# Search among crystals of space group P3m1 that contain phosphorus for a specified lattice parameter a

A lattice parameter a of 4.165 Å, to within 0.030 Å, is sought among 16 crystals of space group P3m1 that contain phosphorus. One candidate at a time is calculated with PET-OMAD-S+D3(BJ) in UPET 0.3.1. For each candidate, the mean atomic mass is available in advance, as shown below.

```
candidate    mean atomic mass (u)
Al2Sb4As3P3                  71.6
Al3In5P4N4                   52.2
GaInAsP                      72.6
Al5InP6                      36.3
AlIn2P3                      58.3
Al3As2P                      43.6
NaPTeSe                      65.1
AlGaIn4P6                    61.8
GaAlP2                       39.7
AlGa3SbP3                    56.4
Al2PN                        24.7
Ga2AsP                       61.3
GaInSbP                      84.3
AlB2P3                       23.6
ScGaP2                       44.2
GaInP2                       61.6
```

In earlier results for crystals of space group P3m1 that contain phosphorus, the mean atomic mass and the lattice parameter a mostly rise together: a higher mean atomic mass is accompanied by a larger lattice parameter a. The choice of candidates follows this trend.

The first candidate is AlGaIn4P6, and its lattice parameter a comes out as 4.006 Å. The value falls short of the target. Next, GaInAsP is chosen for its higher mean atomic mass (72.6 u), and 4.023 Å is obtained. Since the result is too low, a higher mean atomic mass is required. The candidate GaInSbP (84.3 u) gives 4.173 Å. The search is ended here, since this crystal is the one sought. It was found after three runs.